The aim was to find the biaxial strain in the (10-10) plane at which the band gap of AlH3 (R-3c) reached 4.430 eV, within 0.020 eV. Calculations with PBE0 in VASP were used. The calculations used structures relaxed beforehand with PBEsol. Runs were possible only at -1, 0, +1 and +2 %.

The first run, at +1 %, gave 4.260 eV.

Since the result was too low and the direction was not yet known, a run at −1 % was added. It returned 4.536 eV.

The last two results, joined by a straight line, pointed to about −0.2 %. The nearest setting was 0 %, which gave 4.436 eV.

The result fell inside the tolerance, so no further runs were made. The search took three runs.